### Looking for a target formation energy among crystals of space group I4_1md

This search goes through 13 crystals of space group I4_1md to find one with a formation energy of -1.08 eV/atom, within 0.10 eV/atom. The formation energy is calculated for one candidate at a time, using PBEsol in GPAW 26.7.0.

We start from the mean nearest-neighbour distance of the candidates, which earlier calculations have already provided.

| candidate | mean nearest-neighbour distance (Å) |
|---|---|
| SiCO4 | 1.4165 |
| TaP | 2.5126 |
| CeAlGe | 2.6923 |
| CeAlSi | 2.6633 |
| HfVO4 | 1.9422 |
| MgAl2Se2S2 | 2.4616 |
| Al2TeS2 | 2.3394 |
| In2Te3 | 2.7548 |
| ScTaO4 | 1.9819 |
| TiRuO4 | 1.9120 |
| TiMoN | 2.0406 |
| Sb2TeS2 | 2.5818 |
| SiGeO4 | 1.7961 |

The choice is guided by a trend seen in earlier results for crystals of space group I4_1md: the ones with a larger mean nearest-neighbour distance mostly have a higher formation energy. Starting with CeAlGe, we get -0.58 eV/atom. Too high, so the next candidate should have a smaller mean nearest-neighbour distance. We take MgAl2Se2S2 (2.4616 Å) and get -1.08 eV/atom. This crystal meets the target of -1.08 eV/atom within the tolerance, and the search ends.